For La2LuAl3O9 (Cmmm), the pressure is sought at which the lattice parameter a amounts to 5.3089 Å, with a tolerance of 0.0030 Å. Calculations with PBE in SIESTA serve to find it. The settings open to calculation are restricted to 0, 2.5, 5 and 7.5 GPa.

The search is begun at 0 GPa, where 5.3533 Å is obtained. The value obtained so far is too high. Since pressure usually shortens the lattice parameters, the next run is made at 2.5 GPa, which gives 5.3304 Å. A linear estimate from the last two runs places the target at about 4.8 GPa. The run is therefore made at 5 GPa, the nearest available setting, and yields 5.3084 Å. With this result the target of 5.3089 Å is reached within the tolerance, and the search is ended.